On the thickness of a film with (010) faces required for a given mean nearest-neighbour distance of VCoSi (Pnma)

This section seeks the thickness of a film with (010) faces that brings the mean nearest-neighbour distance of VCoSi (Pnma) to 2.2694 Å within 0.0020 Å, using a series of r2SCAN calculations in the unnamed code. The set of settings at which calculations were possible is limited to 3.5, 5.3, 7 and 8.8 Å.

A first run is made at 7 Å, giving 2.2743 Å. The value lies above the target. To establish the direction in which to proceed, a second run is made at 8.8 Å, with the result 2.2772 Å.

This step proved to be in the wrong direction, and the next calculation is made on the other side, at 5.3 Å. The value obtained is 2.2702 Å. This value meets the target of 2.2694 Å within the tolerance, so no further runs are required.

The following table gathers the runs described in this section, listed in the order in which they were performed.

| thickness (Å) | mean nearest-neighbour distance (Å) |
|---|---|
| 7 | 2.2743 |
| 8.8 | 2.2772 |
| 5.3 | 2.2702 |